It is to be determined which of 8 crystals that contain tungsten reaches a minimum direct gap of 1.373 eV, with a tolerance of 0.020 eV. The calculations are run one candidate at a time in CP2K, with PBE. All structures had been relaxed beforehand, with PBE+D3(BJ). The table below gives the known mean atomic mass of every candidate.

| candidate | structure | mean atomic mass (u) |
|---|---|---|
| W3MoSe8 | P-6m2 | 107 |
| WMo3Se4S4 | P3m1 | 76 |
| W2Mo2Te3S5 | Cm | 92 |
| W2Se3S | P-6m2 | 106 |
| WMoS4 | R3m | 68 |
| W2Mo2Se7S | P3m1 | 95 |
| WMoSe2S2 | Cm | 84 |
| WMoSe4 | P-6m2 | 99 |

The candidates were chosen with the help of a trend seen in earlier results for crystals that contain tungsten: where the mean atomic mass is higher, the minimum direct gap is mostly smaller.

The search is started with W2Se3S. Its minimum direct gap is found to be 0.993 eV.

The value lies below the target, and a candidate with a lower mean atomic mass is taken: WMoSe2S2 (84 u), which gives 1.372 eV.

Since the result lies within the tolerance of the target, the search among the crystals is ended here, after two runs.